**Targeting a prescribed minimum direct gap of Si2N2O (Cmc2_1) via the thickness of a film with (110) faces**

At which thickness of a film with (110) faces does Si2N2O (Cmc2_1) attain a minimum direct gap of 3.93 eV (tolerance 0.01 eV)? This is addressed with PBEsol calculations performed in Quantum ESPRESSO. Calculations are available only at the following settings: 4.7, 9.4, 14.1 and 18.8 Å.

The search starts at 9.4 Å, giving 3.85 eV.

This is below the target. A second run at 4.7 Å establishes the direction and gives 3.57 eV.

The change was in the wrong direction. Reversing to 14.1 Å gives 3.93 eV.

The target of 3.93 eV is thus reached within tolerance after three runs.

The following table gives each run described above, in the order in which it was made.

| thickness (Å) | minimum direct gap (eV) |
|---|---|
| 9.4 | 3.85 |
| 4.7 | 3.57 |
| 14.1 | 3.93 |